Calculations with PBE+D3(BJ) in VASP are used to search 14 single layers. The target is an effective electron mass of 1.54 mₑ, with a tolerance of 0.05 mₑ. One candidate is calculated at a time. The table below gives the minimum direct gap of each candidate, taken from earlier calculations.

\begin{tabular}{lr}
\hline
candidate & minimum direct gap (eV) \\
\hline
ScBiTe2S & 0.872 \\
W4S3O5 & 1.809 \\
Cd2SbPS6 & 1.605 \\
Si2AsP & 1.721 \\
BaIBr & 4.634 \\
VReTeS3 & 1.041 \\
WMoS4 & 1.792 \\
ZnSn5O6 & 2.614 \\
BiSb5Te6Se3 & 0.944 \\
ScCl3 & 3.849 \\
GeSn2Se4S2 & 0.382 \\
Zr2Hf2Se3S5 & 0.696 \\
Hf2SeS3 & 0.898 \\
CuI & 2.082 \\
\hline
\end{tabular}

Earlier results for single layers show a pattern. Those with a larger minimum direct gap mostly have a larger effective electron mass. This guides the choice of candidates.

The starting candidate is BiSb5Te6Se3. The value obtained is 0.10 mₑ. This is too low. The next candidate should have a larger minimum direct gap. We take ScCl3, with a minimum direct gap of 3.849 eV. It gives 2.23 mₑ. Drawing a straight line through the last two points, we expect the target at a minimum direct gap of roughly 2.908 eV. We take ZnSn5O6 (2.614 eV), the nearest remaining. The result is 1.35 mₑ. The search ends here without a match. The results so far, together with the rule that guided the search, place the wanted crystal at a minimum direct gap between 2.614 eV and 3.849 eV. None of the untried candidates lies in that range. The closest result was that of ZnSn5O6, at 1.35 mₑ.